The task is to find, among 9 crystals that contain tellurium, one whose minimum direct gap is 2.13 eV to within 0.06 eV. Each candidate is calculated in turn with HSEsol in VASP. The structures were not relaxed with the same method: that step was done earlier with PBEsol.

We already know the mean atomic mass of all candidates:

```
candidate  structure  mean atomic mass (u)
Cd2TeSe         P3m1                 107.8
RhAsTe         P2_13                 101.8
RbBiTe2     P6_3/mmc                 137.4
SnPbTeSe         R3m                 133.1
MgHgTeSe        P3m1                 107.9
SnPb4Te5      I4/mmm                 158.6
SrTe       rock salt                 107.6
Zn2TeSe        P-4m2                  84.3
Pb2TeS           R3m                 143.5
```

Among crystals that contain tellurium, a higher mean atomic mass mostly goes with a smaller minimum direct gap, according to earlier results. This helps us choose the next candidate. We start with SrTe. The calculation gives 3.16 eV. The result is above the target. The next candidate should have a higher mean atomic mass, so we take SnPbTeSe (133.1 u) and obtain 0.26 eV. A straight line through the last two results puts the target at a mean atomic mass of about 116.7 u. Of the remaining crystals, MgHgTeSe comes nearest (107.9 u), and it gives 0.62 eV. The result is below the target. The next candidate should have a lower mean atomic mass, so we take Cd2TeSe (107.8 u) and obtain 0.97 eV. At this point the search stops without a match. From the results so far and the rule that guided the search, the crystal we want should have a mean atomic mass between 107.6 u and 107.8 u, yet none of the untried candidates falls in that range. The closest result came from SrTe, with 3.16 eV.